Finding the biaxial strain in the (001) plane that gives Ti6CN5 (P2/m) a target mean nearest-neighbour distance

The aim is to find the biaxial strain in the (001) plane that brings the mean nearest-neighbour distance of Ti6CN5 (P2/m) to 2.1168 Å, within 0.0010 Å. Each run is a PBEsol calculation in VASP 6.6.1. For reference, the available settings are 0, +0.8, +1.6 and +2.4 %, and no others.

The search starts at 0 %, with a result of 2.1025 Å. It is known that stretching a crystal usually moves its atoms apart. With the current value too low, the next setting to try is +0.8 %, which yields 2.1096 Å. From the last two runs, a linear estimate gives roughly +1.61 %. The next run is at +1.6 %, the nearest available setting, with a result of 2.1166 Å. That is close enough to the target of 2.1168 Å, and the search stops here.